## Screening crystals of space group C2 for a crystal with a given band gap

Target: a band gap of 1.21 eV, with a tolerance of 0.30 eV. Candidates: 12 crystals of space group C2. Each is calculated in turn with GLLB-SC in GPAW. The geometries were taken from an earlier relaxation with PBE.

The mean atomic masses of all candidates are available beforehand and listed here:

```
candidate     mean atomic mass (u)
Ge3Sn3N8                     49.01
SiGe3Sn2N8                   42.53
Si2SnCO8                     26.24
Si2SnO6                      30.10
ZrSiO4                       30.55
ZnHg2Te3                    141.56
Ge4Se5S3                     65.13
Si2TeS3                      46.66
TiSiO4                       23.32
NaLiTaNbO6                   39.98
Al2Cu2SbPCl2                 50.59
Si2GeO6                      24.98
```

For crystals of space group C2, earlier results show that the band gap is mostly smaller where the mean atomic mass is higher. We let this guide the search.

The first candidate is Si2TeS3, with a band gap of 3.79 eV. The value is above the target. A higher mean atomic mass is therefore sought, and Ge4Se5S3 (65.13 u) is calculated next, giving 3.11 eV. That result is too high, so a crystal with a higher mean atomic mass comes next: ZnHg2Te3, whose mean atomic mass is 141.56 u. It gives 1.20 eV. This crystal meets the target, and the search ends after three runs.